Calculations with rMS-RPBEl in VASP 6.6.1 were used to find the biaxial strain in the (010) plane that brings the band gap of Ga2B3N5 (Cm) to 3.07 eV within 0.02 eV. Structural relaxation was carried out beforehand with HSE06. Within this data set, the setting takes the values -1.5, -0.75, 0, +0.75 and +1.5 % only.

At 0 %, the first calculation yields 3.19 eV.

Too high. With only one run, the direction is unknown, so +1.5 % was tried next. The result is 3.02 eV.

Drawing a straight line through the last two points places the target at about +1.06 %. The run at +0.75 %, the nearest available setting, gives 3.10 eV.

Between the adjacent settings +0.75 % and +1.5 % the result passes the target of 3.07 eV, but at neither setting is it within the tolerance. The best available setting is +0.75 % (3.10 eV). Interpolating linearly gives approximately +1.03 %.